Which of 9 crystals of three elements has a band gap of 2.935 eV, within 0.100 eV? The band gap is calculated with r2SCAN in GPAW, one candidate at a time. These calculations use geometries relaxed earlier with LDA. The table gives the mean atomic mass of every candidate, already known before the search.

```
candidate         mean atomic mass (u)
Si2GeC (R3m)                        35
GaAlN2 (Pm)                         31
GaInP2 (P-4m2)                      62
GaInN2 (P-4m2)                      53
GaIn5P6 (Pm)                        69
ZrTiO4 (P-4m2)                      34
ZrGeO4 (P-4m2)                      38
GaCuSe2 (Pmn2_1)                    73
GaInAs2 (P-4m2)                     84
```

Guide for the search: among crystals of three elements, the mean atomic mass and the band gap have mostly moved in opposite directions in earlier results, a higher mean atomic mass going with a smaller band gap.

Run 1: GaCuSe2, with a band gap of 0.000 eV. Going to a lower mean atomic mass because the value is too low: GaAlN2, mean atomic mass 31 u, result 3.746 eV. The last two results, joined by a straight line, meet the target at a mean atomic mass of about 40 u. Of the remaining crystals, ZrGeO4 (38 u) is closest. It gives 1.696 eV. A straight line through the last two results puts the target at a mean atomic mass of about 34 u. Nearest of those left is ZrTiO4, at 34 u, and it gives 2.878 eV. This is the crystal sought (target 2.935 eV). Search stopped after four runs.